At what pressure does the shortest interatomic distance of CdSe (wurtzite) come to 2.630 Å, within 0.003 Å? To answer this, we ran calculations with PBE in the unnamed plane-wave code at a sequence of settings. The set of settings we were able to run comprises 0, 0.3, 1.5 and 3 GPa and nothing else.

We began at 0.3 GPa and obtained 2.676 Å.
Since pressure usually brings the atoms closer together, and the value found so far was too high, the search shifted to 1.5 GPa, where the result was 2.655 Å.
The last two runs, joined by a straight line, point to about 2.93 GPa. At 3 GPa, the nearest setting we could use, the calculation gave 2.631 Å.
The result matches the target of 2.630 Å within the tolerance, and with three runs made the search was finished.